# Finding the biaxial strain in the (11-20) plane that gives Zn (hcp) a chosen density

We asked at which biaxial strain in the (11-20) plane the density of Zn (hcp) reaches 7.3 g/cm³, to within 0.1 g/cm³, and answered this with r2SCAN calculations in the unnamed code. The setting can take only the values 0, +1.5, +3 and +4.5 %, and no other values were available for the calculations.

At 0 %, the first calculation yields 7.5 g/cm³. At this point the value is too high. It is known that stretching a crystal usually lowers its density. Following this, we chose +1.5 %, which gives 7.3 g/cm³. With this, the target of 7.3 g/cm³ is met within the tolerance, and the search is finished after two runs.